Picking a crystal by minimum direct gap among crystals that contain silicon

The goal is to find, among 11 crystals that contain silicon, a crystal whose minimum direct gap is 5.1 eV to within 0.2 eV. The minimum direct gap was computed with r2SCAN in VASP 6.6.1, candidate by candidate. The atomic positions and cells were relaxed with LDA first, and the calculations here were run on those structures. Here are the candidates with their known mean atomic mass:

```
candidate,mean atomic mass (u)
SiO2 (C222_1),20.0
YNbSiGeS8 (I-4m2),44.9
SiO2 (P6_222),20.0
SiGeO4 (P-42_1m),27.5
MgSiO3 (Pnma),20.1
Si3GeO8 (C2/m),23.7
Sc2Cd3SiO8 (Cm),41.7
Si3N4 (P6_3/m),20.0
MgSiP2 (Pna2_1),28.6
Si2SnO6 (C222),30.1
Si5Ge (C2/m),35.5
```

The earlier results for crystals that contain silicon point to a trend: a higher mean atomic mass mostly goes along with a smaller minimum direct gap. That's what guides the choice here. Starting with MgSiP2, the calculated minimum direct gap is 2.2 eV. Too low means going to a lower mean atomic mass. For SiO2 (C222_1) (mean atomic mass 20.0 u) the result is 6.3 eV. A straight line through the last two results puts the target at a mean atomic mass of about 22.5 u. Of the candidates left, Si3GeO8 is closest (23.7 u), and it gives 5.0 eV. It's within the tolerance, so this is the one. Total: three runs.